The aim here is to find the biaxial strain in the (010) plane at which the density of ZrTi3O8 (Cm) reaches 3.929 g/cm³, to within 0.006 g/cm³. This was done with calculations using CHGNet 0.3.0 in the chgnet package. Only a fixed set of settings was available for the calculations, namely 0, +1, +2 and +3 %, so the answer has to be one of these.

The search began with a run at 0 %, giving 4.004 g/cm³. It is known that stretching a crystal usually lowers its density. As the result up to this point was too high, this pointed towards +1 %, which gave 3.967 g/cm³. The last two runs, joined by a straight line, point to about +2.0 %. At +2 %, the closest setting to that, the value is 3.927 g/cm³. This is close enough to 3.929 g/cm³ to meet the tolerance, and so the search ended.